Among 14 crystals of space group Pm that contain phosphorus, I looked for one with a formation energy of −0.968 eV/atom, within 0.030 eV/atom, calculating one at a time with LDA in VASP.

I have listed the volume per atom for every candidate below, as known from earlier calculations.

```
candidate,volume per atom (Å³)
AlGaSbP,23.7
AlGaAsP,21.1
Zr4As5P3,17.5
Al2InBP4,18.7
Ga2AsP,20.8
GaIn7As2P6,24.8
Al2In2As3P,24.1
Zr4Si5P3,16.3
GaIn5As2P4,24.8
GaIn5P6,23.9
Zr4Sb5P3,20.8
AlInBiP,27.6
AlIn4SbAsP3,26.0
Al2In8SbAs3P6,25.5
```

Earlier results for crystals of space group Pm that contain phosphorus show that those with a larger volume per atom mostly have a higher formation energy as well, so I used that to guide the choice. Zr4Sb5P3 came first and gave −0.687 eV/atom. To bring the value down, I chose Zr4As5P3, with a smaller volume per atom of 17.5 Å³, and it gave −0.985 eV/atom. That puts it within the tolerance, so I stopped the search with this crystal.